### MgAl2SiO6 (P-3m1): setting the in-plane stress by changing the biaxial strain in the (0001) plane

The target is an in-plane stress of 8.6 GPa for MgAl2SiO6 (P-3m1), with a tolerance of 1.0 GPa. The biaxial strain in the (0001) plane is varied, and each setting is calculated with PBE+D3(BJ) in ABINIT 10.8.3. Only the values -3, -1.5, +1.5 and +3 % can be sampled in the calculations.

The first run, at -3 %, gives -14.4 GPa. The value is too low at this point. We moved to -1.5 %, since more stretching needs more tensile stress. The new value is -6.8 GPa. A linear estimate from the last two runs puts the target near +1.5 %. The closest setting is +1.5 %. It gives 6.0 GPa. Not far enough yet. Continuing in the same direction, the run at +3 % gives 11.4 GPa. None of the available settings fits. The target of 8.6 GPa lies between the results of the neighbouring settings +1.5 % and +3 %. Neither is close enough. The best is +1.5 %, which gives 6.0 GPa. By a straight line, the target would be reached at about +2.2 %.